# Finding the strain along [010] under uniaxial stress that gives Si5Ge3 (Cmm2) a target minimum direct gap

We look for the strain along [010] under uniaxial stress that brings the minimum direct gap of Si5Ge3 (Cmm2) to 0.456 eV, allowing a deviation of 0.008 eV. Each run uses SCAN in GPAW 26.7.0. The structures used here come from an earlier relaxation with r2SCAN. Keep in mind that the crystal can be computed at -1.6, -0.8, 0, +0.8 and +1.6 % only.

The search begins with a run at 0 %, which gives 0.602 eV.

This is too high, and a single run does not show which way to go, so a second run is made at +0.8 %. It gives 0.610 eV.

This moved the value the wrong way. A run at -1.6 %, on the other side, gives 0.456 eV.

This is within the tolerance of the target, so the search ends here.